At which biaxial strain in the (100) plane does the mean nearest-neighbour distance of ScAl3N4 (Cm) come to 1.8993 Å, to within 0.0007 Å? Calculations with r2SCAN in VASP 6.6.1 are used to answer this. Calculations are available only at the following settings: -1, 0, +1 and +2 %.

At +2 %, the initial calculation yields 1.9145 Å. So far the result is too high. It is known that stretching a crystal usually moves its atoms apart. The search therefore moves to 0 %, which yields 1.9058 Å. Linear estimation from the two latest results suggests a setting of about -1.5 %. The nearest one available, -1 %, returns 1.8996 Å. This value meets the target of 1.8993 Å within the tolerance, which concludes the search.

The runs described above are listed below in the order in which they were carried out.

```json
[
  {"strain (%)": 2, "mean nearest-neighbour distance (Å)": 1.9145},
  {"strain (%)": 0, "mean nearest-neighbour distance (Å)": 1.9058},
  {"strain (%)": -1, "mean nearest-neighbour distance (Å)": 1.8996}
]
```